Target: a minimum direct gap of 5.6 eV, within 0.2 eV. Candidates: 13 crystals that contain beryllium. Method: PBEsol in VASP 6.6.1, one candidate at a time.

For each candidate, the volume per atom is known from earlier calculations. The table shows these values.

```
candidate     structure  volume per atom (Å³)
BeTeO4              I-4                  14.9
MgBe3O4              Pm                   8.1
Zn3Be2Se4S          R3m                  19.6
BeH2             P3_121                   7.2
Be2Cd5S7            R3m                  21.6
BeS            P4_2/mnm                  14.9
ZnBe3SeO3            Pm                  10.9
Be3HgSe2S2          R3m                  18.0
Mg2BeCd2HgS6         Pm                  22.1
Be2TeSe           I-42d                  19.4
BeF2           fluorite                   7.7
Zn2BeSeS2          Imm2                  18.4
Be2SeS            I-42d                  15.5
```

The choice follows a trend seen in earlier results for crystals that contain beryllium. When the volume per atom is larger, the minimum direct gap is mostly smaller. Candidate 1 is Zn3Be2Se4S, with a result of 2.0 eV. The result is below the target. Next is ZnBe3SeO3, whose volume per atom is smaller, at 10.9 Å³. It gives 0.3 eV. Against the rule of thumb, ZnBe3SeO3 moved away from the target. Other factors than volume per atom matter too. We go on. Since the value is too low, we choose BeH2, whose volume per atom is smaller, at 7.2 Å³. Its result is 5.6 eV. The target is met by BeH2, with 5.6 eV, after three runs.